We sought which of 9 crystals of three elements has a formation energy of -0.490 eV/atom, within 0.060 eV/atom, calculating the formation energy one candidate at a time with MACE-MPA-0+D3(BJ) in MACE. Table entries below give the mean nearest-neighbour distance of each candidate as known from earlier calculations.

```
candidate  structure  mean nearest-neighbour distance (Å)
In3As2P       Cmc2_1                               2.5823
Al4SbAs3       P-43m                               2.4815
GaCuBr4         C2/m                               2.5694
ZnCdO2        Pmc2_1                               2.0404
Sn3Se4S2        P3m1                               2.6593
WTeS             R3m                               2.5275
CaCu2O2     I4_1/amd                               1.9391
MgSn3O4         I4mm                               2.0866
YGa3O6            R3                               1.9742
```

Earlier results for crystals of three elements show that those with a larger mean nearest-neighbour distance mostly have a higher formation energy. This guides the choice among the candidates. A first calculation for GaCuBr4 gives -0.810 eV/atom. Since the result falls short of the target, we moved to a larger mean nearest-neighbour distance and calculated Sn3Se4S2 (2.6593 Å), obtaining -0.449 eV/atom. With -0.449 eV/atom, Sn3Se4S2 meets the target of -0.490 eV/atom, after two runs.